Finding the thickness of a film with (010) faces at which VW2Si6 (Immm) reaches a wanted density of states near the Fermi level

For VW2Si6 (Immm), we ask which thickness of a film with (010) faces gives a density of states near the Fermi level of 1.17 states/eV per atom, with a tolerance of 0.03 states/eV per atom, and answer it with PBEsol runs in GPAW 26.7.0. Runs can be performed at 3.9, 7.8, 11.7 and 15.6 Å, but not at any intermediate setting.

Starting at 7.8 Å, we obtain 0.78 states/eV per atom.

The value is below the target. A second run at 15.6 Å is needed to find the direction, and gives 0.55 states/eV per atom.

We reverse direction and run at 3.9 Å, obtaining 1.16 states/eV per atom.

This lies within the tolerance, which completes the search.